Identifying a crystal of suitable band gap among crystals that contain magnesium

The task is to identify which of 12 crystals that contain magnesium reaches a band gap of 1.235 eV within 0.070 eV. Calculations with LDA in SIESTA treat one candidate at a time.

Earlier calculations provide the formation energy for all candidates. These values are collected below.

<table>
<tr><th>candidate</th><th>structure</th><th>formation energy (eV/atom)</th></tr>
<tr><td>Mg3CdO4</td><td>Amm2</td><td>-2.487</td></tr>
<tr><td>MgTe</td><td>rock salt</td><td>-0.867</td></tr>
<tr><td>MgMnTeSe</td><td>Pmm2</td><td>-0.402</td></tr>
<tr><td>Y2Mg3As4</td><td>P-43m</td><td>-0.763</td></tr>
<tr><td>CaMg14Ta</td><td>P-6m2</td><td>0.123</td></tr>
<tr><td>Mg2Bi</td><td>P6/mmm</td><td>0.016</td></tr>
<tr><td>Mg2In2HgSn</td><td>Pm</td><td>-0.153</td></tr>
<tr><td>RbMg2AsSe</td><td>I-4m2</td><td>-0.759</td></tr>
<tr><td>CaMg2BiN</td><td>P4/mmm</td><td>-0.978</td></tr>
<tr><td>Mg2SnPb2S5</td><td>R3m</td><td>-0.998</td></tr>
<tr><td>K4Mg4SbAs3</td><td>I4mm</td><td>-0.740</td></tr>
<tr><td>Li2MgO2</td><td>P-3m1</td><td>-2.525</td></tr>
</table>

For crystals that contain magnesium, earlier results indicate that the formation energy and the band gap mostly move in opposite directions: a higher formation energy tends to accompany a smaller value of band gap. The choice of candidates follows this.

1. The first candidate is Mg2Bi, with a band gap of 0.000 eV.
2. Because the result is too low, K4Mg4SbAs3 is calculated next. Its formation energy of -0.740 eV/atom is lower, and it yields 1.221 eV.

This crystal fulfils the condition, which concludes the search.